Searching films that contain sodium for a given surface energy

We want to find, among 9 films that contain sodium, a crystal with a surface energy of 0.8 J/m², allowing 0.1 J/m² either way. The surface energy is calculated one candidate after another with PBEsol in the unnamed code.

The table below lists, for each candidate, the mean nearest-neighbour distance obtained in earlier calculations.

```
candidate        crystal structure    film  mean nearest-neighbour distance (Å)
NaScZn4N4(100)                P2/m  11.5 Å                                2.043
Na2HfZnO4(010)                C2/m   4.7 Å                                2.038
Na2GaCoO4(010)                C2/m   5.9 Å                                1.971
Na2PS3(110)                   C2/m  16.7 Å                                2.291
Na2In3AgS6(010)               C2/m  11.3 Å                                2.524
KNa2SbS4(001)                I-42m  11.7 Å                                2.583
NaAuSe(11-20)             P6_3/mmc   8.8 Å                                2.595
NaMgAs(100)                 P4/nmm  10.9 Å                                2.717
NaAuPb(110)                   Fmmm   9.8 Å                                2.884
```

Earlier results for films that contain sodium show that mean nearest-neighbour distance and surface energy mostly move in opposite directions, so that a larger mean nearest-neighbour distance tends to go with a smaller value of surface energy. We use this to guide the choice among the candidates. The search opens with Na2HfZnO4(010), whose surface energy is 1.7 J/m². The value lies above the target, so the next candidate should have a larger mean nearest-neighbour distance. We take KNa2SbS4(001), with 2.583 Å, and obtain 0.2 J/m². A linear estimate from the last two points places the target at a mean nearest-neighbour distance of roughly 2.365 Å. We therefore take Na2PS3(110) (2.291 Å), the nearest of those left, and obtain 0.2 J/m². We are below the target and therefore move to a smaller mean nearest-neighbour distance. For NaScZn4N4(100), at 2.043 Å, we find 0.8 J/m². So the answer is NaScZn4N4(100), with 0.8 J/m², found after four runs.